The goal is a density of 3.51 g/cm³ for NaScO2 (R-3m), within 0.01 g/cm³. We look for the strain along [0001] under uniaxial stress that gives it. The runs use PBE in VASP. The catch is that runs exist for -2.4, -1.2, 0, +1.2 and +2.4 % and for nothing in between.

The first run is at 0 %. It gives 3.45 g/cm³. Right now we are too low. From physics, stretching a crystal usually lowers its density. So the next run should use -1.2 %. That run gives 3.48 g/cm³.

Use the last two points for a linear estimate. That gives about -2.4 %. The available setting nearest to it is -2.4 %, with 3.51 g/cm³. That is close enough to the target. The search took three runs.